Among 10 crystals that contain barium, we seek one with a band gap of 2.7 eV (within 0.2 eV). Candidates are calculated singly, with r2SCAN in VASP 6.6.1, until one meets this. The following table shows the volume per atom of the candidates, as found in earlier calculations.

```
candidate   structure  volume per atom (Å³)
Ba3Zr2SnO9       Cmmm                14.630
BaSrNbPbO6       Pmmm                15.389
BaHfSnPbO6     P4/mmm                14.038
BaSrPb4          P2/m                36.544
Ba3Zr2S7       I4/mmm                26.920
Ba2AuSbTe4       Pmmm                37.659
Ba3MgO4         Pm-3m                19.179
BaHfAl2O6         R32                10.774
BaCaPdO3         C2/c                15.516
Ba3Nb2PbO9   P6_3/mmc                16.807
```

For crystals that contain barium, previous results indicate that the band gap is mostly smaller where the volume per atom is larger. The search makes use of this when choosing the next crystal.

1. First, Ba3MgO4 is calculated, giving 1.1 eV.
2. That is too low, so the next candidate is a crystal with a smaller volume per atom: BaHfAl2O6, whose volume per atom is 10.774 Å³. It gives 3.8 eV.
3. From the last two results, a straight line suggests a volume per atom of about 14.198 Å³. The remaining candidate closest to this is BaHfSnPbO6 (14.038 Å³), giving 2.8 eV.

That matches the target, 2.7 eV, and the search ends here.